### Finding a wanted transverse speed of sound among crystals of space group P3m1

The task is to identify, from 13 crystals of space group P3m1, a crystal whose transverse speed of sound equals 2.837 km/s within 0.080 km/s. I proceed candidate by candidate, calculating the transverse speed of sound with PET-MAD-S 1.6 in UPET. From earlier calculations, the volume per atom of each candidate is already known. I list these values in the following table.

<table>
<tr><th>candidate</th><th>volume per atom (Å³)</th></tr>
<tr><td>SiSn2Pb5</td><td>37.144</td></tr>
<tr><td>Sn5PbC6</td><td>16.450</td></tr>
<tr><td>Hg4TeSe2S</td><td>30.241</td></tr>
<tr><td>InAuPtSn</td><td>21.476</td></tr>
<tr><td>Ta3WC2</td><td>13.438</td></tr>
<tr><td>Ga5In3P8</td><td>22.268</td></tr>
<tr><td>TaV2Si3C6</td><td>11.330</td></tr>
<tr><td>Al2In4As3N3</td><td>19.601</td></tr>
<tr><td>CuSbS2</td><td>20.519</td></tr>
<tr><td>Al3In3PN5</td><td>14.349</td></tr>
<tr><td>GaInBiP</td><td>28.747</td></tr>
<tr><td>Ta2Nb5VN8</td><td>12.716</td></tr>
<tr><td>Mg3Zn3SeS5</td><td>21.642</td></tr>
</table>

To choose among the candidates, I rely on a trend seen in earlier results for crystals of space group P3m1: where the volume per atom is larger, the transverse speed of sound is mostly lower.

The first candidate is TaV2Si3C6, with a transverse speed of sound of 4.650 km/s.

The result is above the target. Moving to a larger volume per atom, I took GaInBiP, at 28.747 Å³, which gives 1.672 km/s.

The straight line through the previous two points meets the target at a volume per atom near 21.933 Å³. I chose Mg3Zn3SeS5, at 21.642 Å³, as the nearest remaining candidate and found 2.791 km/s.

The search is over: this is the crystal that meets the target of 2.837 km/s.